For PbO2 (rutile), the share of Pb replaced by Si is sought at which the lattice parameter c comes to 3.2001 Å within 0.0400 Å. The runs use r2SCAN in GPAW. Calculations are available only at the following settings: 0, 25, 50, 75 and 100 %.

A first run is made at 50 %. It gives 3.0378 Å.

The result lies below the target, and one run cannot show which way to move. The run at 25 % gives 3.2119 Å. The value falls inside the tolerance around the target, 3.2001 Å, and the search ends.